### Finding the pressure at which AlGa2P3 (Cm) reaches a given mean nearest-neighbour distance

Runs with r2SCAN in VASP were made to find the pressure at which AlGa2P3 (Cm) had a mean nearest-neighbour distance of 2.3369 Å, within 0.0020 Å. Only the settings 0, 1, 2, 3 and 4 GPa were available for the runs.

At 0 GPa, the first run gave 2.3600 Å.

The run left the value too high. As pressure usually brings the atoms closer together, the setting was moved to 2 GPa, and the result was 2.3434 Å.

The last two runs, joined by a straight line, pointed to about 2.8 GPa. At 3 GPa, the closest available setting, the result was 2.3356 Å.

This met the tolerance, and no further runs were needed. In total, three runs were made.

For reference, the runs described above are listed below in the order in which they were made.

```json
[
  {"pressure (GPa)": 0, "mean nearest-neighbour distance (Å)": 2.3600},
  {"pressure (GPa)": 2, "mean nearest-neighbour distance (Å)": 2.3434},
  {"pressure (GPa)": 3, "mean nearest-neighbour distance (Å)": 2.3356}
]
```